Pb (fcc): setting the shortest interatomic distance by pressure

This brief seeks the pressure that brings the shortest interatomic distance of Pb (fcc) to 3.20 Å within 0.03 Å, using r2SCAN in the unnamed code. The available settings are limited to -2, -1, 0, 1.8, 4.2, 9, 18, 30, 45 and 60 GPa.

First run: 3.53 Å at 0 GPa. With the result too high and given that pressure usually brings the atoms closer together, the search moves to 30 GPa: 3.18 Å. The result is close enough to the target, and no further runs are needed. Between the runs, exactly 3.20 Å corresponds to about 28.29 GPa by interpolation.